# Target minimum direct gap of Ta3NbO10 (Cm): search over biaxial strain in the (001) plane

At which biaxial strain in the (001) plane does the minimum direct gap of Ta3NbO10 (Cm) reach 2.29 eV, within 0.03 eV? This is determined by calculations with r2SCAN in VASP. No settings other than -1.6, -0.8, 0, +0.8 and +1.6 % were considered in the calculations.

At 0 %, the first run yields 2.36 eV. As the value is too high and a single run gives no direction, a further run at -1.6 % is required. It gives 2.93 eV. Since the last step was in the wrong direction, the next run is made at +0.8 %, on the opposite side. It yields 2.29 eV. This value lies within the tolerance, so the search was concluded after three runs.